The minimum direct gap of MgO (rock salt) is to reach 6.73 eV, within 0.03 eV, by a suitable choice of biaxial strain in the (001) plane. Calculations with PBE0@PBE in GPAW 26.7.0 find it. Before these calculations, the crystal structures were relaxed with PBE. Runs are possible only at -1.2, 0, +1.2 and +2.4 %.

At 0 %, the first run gives 6.92 eV.
This is too high, and one run cannot show which way to go, so a second run is made at −1.2 %. It gives 7.05 eV.
Drawing a straight line through the last two points puts the target near +1.8 %. We run the nearest setting, +1.2 %, and get 6.73 eV.
This is within the tolerance, and the search stops here, after three runs.